Which of 13 crystals that contain beryllium has a density of 6.12 g/cm³, within 0.10 g/cm³? To find out, we calculate the density of one candidate after another with PET-OMAD-S in UPET.

The mean atomic mass of each candidate is already known and is listed in the following table.

<table>
<tr><th>candidate</th><th>structure</th><th>mean atomic mass (u)</th></tr>
<tr><td>BeSiN2</td><td>Pca2_1</td><td>16</td></tr>
<tr><td>RbBe2BO3F2</td><td>R32</td><td>22</td></tr>
<tr><td>ZnBeGeSnP4</td><td>I-4</td><td>49</td></tr>
<tr><td>BeTe</td><td>NiAs type</td><td>68</td></tr>
<tr><td>BeAg2SiS4</td><td>C2</td><td>48</td></tr>
<tr><td>Zn3BeS4</td><td>P3m1</td><td>42</td></tr>
<tr><td>LiBe2GeSn</td><td>P4/nmm</td><td>43</td></tr>
<tr><td>BePbAsP</td><td>R3m</td><td>81</td></tr>
<tr><td>CaBe2Ge2</td><td>P4/nmm</td><td>41</td></tr>
<tr><td>Mg2Be4P3N</td><td>Cm</td><td>19</td></tr>
<tr><td>BeCu</td><td>CsCl type</td><td>36</td></tr>
<tr><td>MgBeSe2</td><td>P-4m2</td><td>48</td></tr>
<tr><td>Mg2BeCd2Te5</td><td>R3m</td><td>92</td></tr>
</table>

Since earlier results for crystals that contain beryllium show that a higher mean atomic mass mostly goes with a higher density, the mean atomic mass serves as a guide in this search.

A first calculation, for LiBe2GeSn, yields 4.50 g/cm³. To bring the value up, we go to a higher mean atomic mass. The candidate BeTe, at 68 u, gives 6.06 g/cm³. This crystal is the one sought, and the search ends with two runs in total.